# Choosing the biaxial strain in the (001) plane that gives AlGa2In2Sb5 (Imm2) a wanted volume per atom

We look for the biaxial strain in the (001) plane at which AlGa2In2Sb5 (Imm2) has a volume per atom of 32.6 Å³. A deviation of up to 0.1 Å³ is accepted. The calculations use PBE+D3(BJ) in SIESTA 5.4.2. The only settings that can be computed are -3, -1.5, 0, +1.5 and +3 %.

At -1.5 %, the first run gives 31.2 Å³. The current value is too low. From physics, stretching a crystal usually gives it more volume. The search therefore moves to 0 %. This run gives 31.7 Å³. By a linear estimate, the target lies at about +2.7 %. We take the nearest available setting, +3 %. The result is 32.6 Å³. The result falls inside the tolerance. The search is complete.